**Finding the pressure at which SiC (R3m) reaches a set mean nearest-neighbour distance**

This search looks for the pressure at which the mean nearest-neighbour distance of SiC (R3m) equals 1.875 Å within 0.002 Å. Each run is a PET-OMat-S+D3(BJ) calculation in UPET. Only the following settings can be used for a run: 0, 4, 8 and 16 GPa.

At 0 GPa, the first calculation yields 1.881 Å. At this point the result was too high. It is known that pressure usually brings the atoms closer together, so the next run used 4 GPa and gave 1.870 Å. No setting meets the target. Settings 0 GPa and 4 GPa are neighbours, and 1.875 Å falls between their results, yet both miss by more than the tolerance. I report 4 GPa as the closest, at 1.870 Å, and note that linear interpolation puts the target near 2.2 GPa.